Finding which of the 10 crystals of three elements has a density of states near the Fermi level of 0.276 states/eV per atom, within 0.020 states/eV per atom, meant calculating the candidates one after the other, which I did with LDA+U in VASP 6.6.1. For the structures, I took the ones previously relaxed with PBEsol.

Below is a table of the candidates with their mean atomic mass, known in advance.

```
candidate     structure  mean atomic mass (u)
LiTiO2             R-3m                    22
DyNiSb     half-Heusler                   114
GaCuO2             P3m1                    41
GdYGe2             Amm2                    98
Ca2CuO3            Immm                    32
InCuO2             P3m1                    53
VAsF               Cmmm                    48
Sr2RhO4          I4/mmm                    49
LiMoO2             R-3m                    34
Pd3TeO6              R3                    54
```

The choice was guided by earlier results for crystals of three elements, where those with a higher mean atomic mass mostly also have a higher density of states near the Fermi level.

For InCuO2, the first one I calculated, the result was 0.365 states/eV per atom. Being too high, the result pointed to a crystal with a lower mean atomic mass. That was Sr2RhO4, at 49 u, with a result of 0.627 states/eV per atom. Against expectation, the value for Sr2RhO4 drifted away from the target, a sign that the mean atomic mass is not all that matters. I went on searching. Since the result was above the target, I moved to LiMoO2, with a lower mean atomic mass of 34 u, and got 0.250 states/eV per atom. Since the result was below the target, I moved to GaCuO2, with a higher mean atomic mass of 41 u, and got 0.289 states/eV per atom. This is therefore the crystal the search was meant to find, reached after four runs.